A crystal with a chosen ionisation energy among films with (11-20) faces

Target: an ionisation energy of 5.78 eV, within 0.09 eV. The candidates are 13 films with (11-20) faces. Their ionisation energy is calculated one by one with PBEsol in GPAW. The crystal structures were relaxed beforehand with PBE.

Each candidate already has a calculated band gap. The values are as follows.

```
candidate,crystal structure,film,band gap (eV)
AlGaIn2P4(11-20),P3m1,10.1 Å,1.51
InAlN2(11-20),–,"7 Å, Al at the surface",1.06
SiGe2Pb(11-20),R3m,4.2 Å,0.45
AlInP2(11-20),R3m,4.0 Å,2.02
SrCaCu2Sb2(11-20),P-3m1,9.0 Å,0.39
InN(11-20),wurtzite,3.6 Å,1.08
CaGa2As2(11-20),R-3m,8.1 Å,0.23
Si2GeSn(11-20),R3m,"4.1 Å, H-capped",2.00
BP(11-20),wurtzite,11.2 Å,0.86
AlGaInP3(11-20),P3m1,6.0 Å,0.63
GaAlN2(11-20),P3m1,9.5 Å,2.25
GeSn2C(11-20),R3m,6.0 Å,0.17
NaYF4(11-20),R-3m,7.9 Å,6.15
```

Earlier results for films with (11-20) faces show a trend. Those with a larger band gap mostly have a higher ionisation energy. This guides the choice. The rule applies only to films with (11-20) faces. BP(11-20) is calculated first. Its ionisation energy is 5.46 eV. That is too low. The next candidate has a larger band gap. It is AlGaIn2P4(11-20), with a band gap of 1.51 eV. It gives 5.37 eV. For AlGaIn2P4(11-20), the value went the wrong way. The rule of thumb failed here. The band gap alone does not decide. The search continues. Since the value is below the target, AlInP2(11-20) follows, its band gap of 2.02 eV being larger. It returns 5.78 eV. It matches the target of 5.78 eV. The search stops after three runs.